# Search for a chosen quasiparticle mass enhancement among crystals of four elements

Calculations with PBEsol+DMFT in w2dynamics search 12 crystals of four elements for a quasiparticle mass enhancement of 1.638, within 0.020. One candidate is calculated at a time. The crystal structures had been relaxed with r2SCAN before these calculations. The calculations assume a paramagnet at 600 K. For each candidate, the maximum lasting d-shell moment was calculated earlier. These values appear below.

```
candidate,structure,max. lasting moment of a d shell (μB)
NiCuAu2Sn4,C2/m,0.04
BaSrRu2O6,Imm2,1.15
WMoSi2Ge2,Cmmm,0.00
SrCa5V4O14,Amm2,0.48
PtIrWMo,Pmmm,0.12
BaSrNb2O6,Fm-3m,0.16
Co2NiCuSn4,C2/m,0.19
ZrVW2N2,Amm2,0.20
LiCoIrSi,F-43m,0.11
BaPdS2O,Cmcm,0.13
TiTaAlW,P4mm,0.08
Co3CuPd4O8,R-3m,1.76
```

Among crystals of four elements, a larger maximum lasting d-shell moment mostly goes with a larger quasiparticle mass enhancement, according to earlier results. The search made use of this.

The search starts with BaPdS2O. The result is 1.099.

This is too low. A crystal with a larger maximum lasting d-shell moment is next. This is BaSrRu2O6, with a maximum lasting d-shell moment of 1.15 μB. It gives 2.424.

A straight line through the two latest results points to a maximum lasting d-shell moment near 0.54 μB. SrCa5V4O14 has a maximum lasting d-shell moment of 0.48 μB, the closest among those left. The result is 1.646.

This is the crystal that was looked for. No further crystals were checked.